**Searching among crystals of space group P-3m1 that contain bismuth for a chosen minimum direct gap**

Here we search among 9 crystals of space group P-3m1 that contain bismuth for a crystal with a minimum direct gap of 0.92 eV, give or take 0.07 eV. Each candidate is calculated separately with r2SCAN in VASP. For these calculations we started from crystal structures that had been relaxed with PBEsol.

We already know the mean atomic mass for all candidates, and it is listed below.

```
candidate  mean atomic mass (u)
LuIn2BiO6                  71.0
CaMg2Bi2                  101.3
YIn2BiO6                   62.4
Li3LaBi2                   96.3
ScIn2BiO6                  58.0
Ca3Bi2                    107.6
LaIn2BiO6                  67.4
Ga2InBiO6                  55.9
LaSc2BiO6                  53.4
```

To choose among the candidates, we rely on earlier results for crystals of space group P-3m1 that contain bismuth. In those, a higher mean atomic mass has mostly been accompanied by a smaller minimum direct gap.

1. For Ga2InBiO6, the first candidate, the result is 2.21 eV.
2. To bring the value down toward the target, we pick a crystal with a higher mean atomic mass, namely Li3LaBi2 with 96.3 u. It yields 0.92 eV.

This crystal therefore meets the target of 0.92 eV within the tolerance, and the search stops after two runs.